Crystals of four elements screened for longitudinal speed of sound

The task is to identify which of 11 crystals of four elements has a longitudinal speed of sound within 0.20 km/s of 3.11 km/s, calculating the longitudinal speed of sound with PET-OMat-S in UPET 0.3.1 for one candidate at a time. For each candidate, the volume per atom is known from earlier calculations:

| candidate | volume per atom (Å³) |
|---|---|
| FeRhBiAs (P3m1) | 18.7 |
| ScAl2InN4 (R3m) | 10.3 |
| Sr2MnTeO6 (C2/m) | 13.5 |
| LaMnBiAs (I4/mmm) | 25.1 |
| Nb3AlCuMo3 (Pmm2) | 16.2 |
| Ga2In2Sb3As (Cm) | 31.4 |
| Ga4Co6GeSn3 (C2) | 14.9 |
| Zr2Hf3C4N (Cm) | 12.6 |
| NaLaAsI (P4/mmm) | 31.7 |
| MgCd4Te4Se (R3m) | 34.6 |
| ZrTaNb2Si8 (C222) | 15.2 |

The search draws on a trend seen earlier for crystals of four elements: a larger volume per atom mostly comes with a lower longitudinal speed of sound.

The search begins with Ga4Co6GeSn3, which gives 4.66 km/s. Too high. Next is LaMnBiAs, whose volume per atom is larger at 25.1 Å³. Result: 3.77 km/s. The last two results, on a straight line, place the target near a volume per atom of 32.7 Å³. We take NaLaAsI, the closest of the rest at 31.7 Å³, and obtain 3.74 km/s. Above target, so the search moves to MgCd4Te4Se, with a larger volume per atom (34.6 Å³), and obtains 3.23 km/s. This value matches the target of 3.11 km/s within the tolerance, so the search ends with this crystal.